Finding the biaxial strain in the (001) plane that gives TiNbMo2 (Imm2) a chosen density of states near the Fermi level

For TiNbMo2 (Imm2) we are looking for the biaxial strain in the (001) plane that gives a density of states near the Fermi level of 0.87 states/eV per atom, with a tolerance of 0.01 states/eV per atom. The calculations use PBEsol in VASP. The settings we can run are 0, +0.8, +1.6 and +2.4 %, and those are the only ones available to us.

We begin at +0.8 %, which gives 0.89 states/eV per atom. The value is above the target, and one point doesn't show us the direction. A second run at +2.4 % gives 0.95 states/eV per atom. A straight line through the last two runs reaches the target at about +0.27 %. The nearest setting we can use is 0 %, and it gives 0.84 states/eV per atom. So the search ends without a setting that works. The results for 0 % and +0.8 % sit on either side of 0.87 states/eV per atom, and each is outside the tolerance. Of the two, +0.8 % comes closest, with 0.89 states/eV per atom. Drawing a straight line between them, we would reach the target at roughly +0.48 %.

To keep track, this is the full list of runs, in the order they were done.

```
strain (%)  DOS within 0.2 eV of the Fermi level (states/eV per atom)
0.8                                                              0.89
2.4                                                              0.95
0                                                                0.84
```